**The pressure that gives AlBiO3 (cubic perovskite) a chosen lattice parameter a**

At what pressure does AlBiO3 (cubic perovskite) have a lattice parameter a of 3.742 Å, within 0.002 Å? PBEsol runs in VASP are used to find out. Runs are possible only at 0, 2, 4, 6 and 8 GPa.

At 0 GPa, the first result is 3.754 Å. Current value: too high. It is known that pressure usually shortens the lattice parameters. Accordingly, 2 GPa comes next and gives 3.742 Å. Here the search ends, since the result is within the tolerance.